This memo records a search for the strain along [11-20] under uniaxial stress at which W2TeSe3 (P3m1) reaches a band gap of 0.816 eV, give or take 0.020 eV. All runs use optB88-vdW in CP2K. The settings open to me are -3, -2, -1 and 0 %. Nothing in between can be run.

Starting point: -1 %, with a result of 0.859 eV. This is above the target, but one run alone does not show the trend. The second run, at 0 %, gives 0.781 eV. Conclusion: no available setting gives 0.816 eV within tolerance. The results for -1 % and 0 %, which sit next to each other, fall on either side of it. 0 % comes closest with 0.781 eV. Interpolating linearly between the two, I expect the target at about -0.4 %.